At which biaxial strain in the (0001) plane does the volume per atom of PdPt4 (R-3m) come to 15.48 Å³, within 0.01 Å³? Calculations with PET-MAD-S 1.6 in UPET 0.3.1 answer this. The settings that can be run are -0.8, 0, +0.8 and +1.6 %, and nothing in between.

Starting at 0 %, the result is 15.31 Å³.
So far the result is too low, and it is known that stretching a crystal usually gives it more volume. The search therefore continues with +0.8 % and obtains 15.39 Å³.
Taking a straight line through the last two points, the target falls at about +1.70 %. Running at the nearest setting, +1.6 %, gives 15.48 Å³.
Since this is within the tolerance, no further runs are needed. In total the search took three runs.

Below, each run appears in the order it was made.

```
strain (%),volume per atom (Å³)
0,15.31
0.8,15.39
1.6,15.48
```